**Cu3Sn (Pmmn): finding the biaxial strain in the (001) plane that gives a target maximum zone-centre phonon frequency without LO shift**

This study searches for the biaxial strain in the (001) plane that brings the maximum zone-centre phonon frequency without LO shift of Cu3Sn (Pmmn) to 215 cm⁻¹, to within 1 cm⁻¹, using SevenNet-l3i5 calculations in SevenNet. Only the settings -0.8, 0, +0.8 and +1.6 % were available for the runs.

A first calculation at 0 % returns 211 cm⁻¹. The value is below the target. Since one run alone does not indicate the direction, a second calculation follows at -0.8 %, yielding 216 cm⁻¹. That value is close enough to the target of 215 cm⁻¹, and no further runs are needed. Interpolation between the calculated runs gives about -0.640 % as the setting for exactly 215 cm⁻¹.